### Tuning the volume per atom of LaPb3 (Cu3Au type) by share of Pb replaced by Sn

The aim is to find the share of Pb replaced by Sn that brings the volume per atom of LaPb3 (Cu3Au type) to 29.56 Å³, to within 0.10 Å³. Each run is a calculation with WC in SIESTA. Calculations are available only at 0, 33.3, 66.7 and 100 %.

A first run at 33.3 % yields 28.75 Å³. As the value falls short of the target and the direction is not yet known, the next run is at 100 %. It gives 26.97 Å³. Drawing a straight line through the last two results puts the target near 3 %. The run is made at 0 %, the nearest available setting, and gives 29.56 Å³. This meets the target of 29.56 Å³ within the tolerance, which ends the search.